**Search over pressure for the density of ZrNb2N3 (P-3m1)**

Goal: find the pressure at which the density of ZrNb2N3 (P-3m1) reaches 8.31 g/cm³, within 0.01 g/cm³. Calculated with PBEsol in Quantum ESPRESSO 7.5. We can compute at 0, 2, 4, 6 and 8 GPa and at no other settings.

Started at 2 GPa. Result: 8.16 g/cm³. So far the value is too low. We know that pressure raises the density. That points to 6 GPa, which gives 8.26 g/cm³. From a straight line through the last two results: about 8.0 GPa. Nearest setting, 8 GPa, gives 8.31 g/cm³. The result is within the tolerance. The search is finished after three runs.

Full list of runs, in sequence:

```json
[
  {"pressure (GPa)": 2, "density (g/cm³)": 8.16},
  {"pressure (GPa)": 6, "density (g/cm³)": 8.26},
  {"pressure (GPa)": 8, "density (g/cm³)": 8.31}
]
```